The target is a band gap of 1.24 eV for ZnHgO2 (P3m1), with a tolerance of 0.04 eV. Runs with PBEsol in Quantum ESPRESSO 7.5 are made at different values of the thickness of a film with (11-20) faces until it is met. Calculations are available only at 5, 6.7, 8.3 and 10 Å.

The first setting tried is 10 Å. It gives 0.69 eV.

The first run used an extreme setting, and its value was too low. Only settings on one side therefore remain. The next run uses 6.7 Å. It gives 1.25 eV. This lies within the tolerance of the target, and the search ends.